### Matching a chosen shear modulus among crystals that contain sulfur: a worked exercise

We are given 11 crystals that contain sulfur. We look for one whose shear modulus equals 18 GPa to within 1 GPa. Each candidate is calculated separately with PET-OMat-S+D3(BJ) in UPET.

Earlier calculations give the formation energy of each candidate. The table below lists these values.

| candidate | formation energy (eV/atom) |
|---|---|
| Bi2TeSeS (R3m) | -0.38 |
| K8Se3S (Pm-3m) | -1.14 |
| Y4MgZnS8 (F-43m) | -1.91 |
| HgS (Pnma) | -0.20 |
| Mo2TeSeS2 (R3m) | -0.71 |
| H2C9S2Br2N2 (P-1) | 0.08 |
| LiAl5S8 (F-43m) | -1.26 |
| GaTlSeS (P-6m2) | -0.35 |
| ZrHf3Se3S5 (Cm) | -1.56 |
| In8Se5S3 (Cm) | -0.53 |
| SnSeS (P3m1) | -0.45 |

Among crystals that contain sulfur, a higher formation energy mostly goes with a lower shear modulus. This is known from earlier results. It helps us choose the next candidate.

First we take H2C9S2Br2N2. Its shear modulus is 9 GPa. This is too low. So we choose a crystal with a lower formation energy: Bi2TeSeS, with -0.38 eV/atom. It gives 18 GPa. That is close enough to 18 GPa. This crystal is our answer.